For Ge (diamond), we look for the share of Ge replaced by Si that gives a volume per atom of 21.63 Å³ within 0.10 Å³. Each run is a calculation with Tersoff in LAMMPS 22 Jul 2025. The setup permits calculations at 0, 37.5, 62.5, 87.5 and 100 %, and no other values can be chosen.

We begin at 87.5 % and obtain 20.33 Å³. The result falls short of the target. With only one run, the direction is not yet known, so 62.5 % is tried next, giving 20.95 Å³.

A straight line through the last two runs reaches the target at about 35 %. The nearest available setting is 37.5 %, which gives 21.60 Å³. Since this is within the tolerance, the search is complete.